## What biaxial strain in the (10-10) plane gives Sc2AlGaO6 (P-6m2) the density we want?

The question here is which biaxial strain in the (10-10) plane brings the density of Sc2AlGaO6 (P-6m2) to 4.33 g/cm³, within 0.01 g/cm³. We answer it with PBEsol calculations in VASP 6.6.1. Results can be obtained for -1.5, -0.75, 0, +0.75 and +1.5 % and nothing in between.

At 0 %, the first calculation comes out at 4.40 g/cm³. The value so far is too high. Since stretching a crystal usually lowers its density, the next setting to try is +0.75 %, which gives 4.36 g/cm³. The last two runs, joined by a straight line, reach the target at roughly +1.31 %. So the next run is at +1.5 %, the nearest setting available, giving 4.33 g/cm³. That is close enough, and the search ends.